Out of 13 crystals that contain strontium, which one has a volume per atom of 12.9 Å³, to within 0.4 Å³? I calculated the candidates one by one with vdW-DF-cx in SIESTA 5.4.2.

As a guide, the mean atomic mass of all candidates is listed here.

| candidate | mean atomic mass (u) |
|---|---|
| Sr2CaWO6 (Fm-3m) | 49.52 |
| SrO2 (I4/mmm) | 39.87 |
| SrSi2 (I4_1/amd) | 47.93 |
| Sr3CrN3 (P6_3/m) | 50.98 |
| BaSrHf2O6 (Amm2) | 67.79 |
| Sr2TaFeO6 (P4/mmm) | 50.80 |
| BaSrZr2O6 (Imm2) | 50.34 |
| SrCaPb2O6 (I-42m) | 63.81 |
| SrTiNi2Sb2 (R3m) | 82.73 |
| SrCaHf2O6 (P4/mmm) | 58.07 |
| SrRh2P2 (I4/mmm) | 71.08 |
| SrTiO3 (R-3) | 36.70 |
| SrCd2SbP (P3m1) | 93.03 |

In crystals that contain strontium, the mean atomic mass and volume per atom have tended to move together in earlier results: a higher mean atomic mass mostly means a larger volume per atom. That guides the search. Starting with SrCaPb2O6, the calculated volume per atom is 14.8 Å³. Since the result is too high, I moved to a crystal with a lower mean atomic mass, namely SrCaHf2O6 (58.07 u), which gives 13.8 Å³. From a straight line through the two most recent results, the target should sit at a mean atomic mass of about 52.90 u. The best match left is Sr3CrN3 at 50.98 u, giving 19.0 Å³. With Sr3CrN3 the value went the wrong way, contrary to the expected trend. The mean atomic mass clearly does not determine everything. Since the result is too high, I moved to a crystal with a lower mean atomic mass, namely SrTiO3 (36.70 u), which gives 13.2 Å³. That is within tolerance, so this crystal is the answer to the search.